Among 14 crystals that contain oxygen, a crystal with a bulk modulus of 119.69 GPa within 7.00 GPa is sought. The candidates are calculated one after another with SevenNet-0 in SevenNet 0.13.0. The formation energy of each candidate, known from earlier calculations, is listed in the following table.

```
candidate    structure  formation energy (eV/atom)
ScZn3InO6          R3m                     −1.9354
HfTiTaRuO8         P-1                     −2.6201
Mg5HgO6          P-6m2                     −2.1943
Ba2SrZr3O9        Pmm2                     −3.2547
Mg3Zn4CdO8          Pm                     −1.8567
ZnSiO3            C2/m                     −2.0865
Si2SnCO8            C2                     −1.9486
Hf2SiSnO8        I-4m2                     −2.7832
Li8H6BrClO6         Pm                     −1.6382
ScInCu2O4         C2/m                     −1.7881
ZnO           wurtzite                     −1.4720
Ti2Sb2O7         Fd-3m                     −2.1488
SrCaTa2O6       P4/mmm                     −2.8364
TiRuO4         P-42_1m                     −1.9887
```

Among crystals that contain oxygen, a higher formation energy has been found in earlier results to go mostly with a lower bulk modulus, and the selection was guided accordingly.

1. A value of 180.10 GPa is found for the first candidate, SrCaTa2O6.
2. The result lies above the target. Accordingly, Mg5HgO6, whose formation energy of −2.1943 eV/atom is higher, is calculated next and gives 115.90 GPa.

The target of 119.69 GPa is reached within the tolerance, and the search was completed after two runs with this crystal.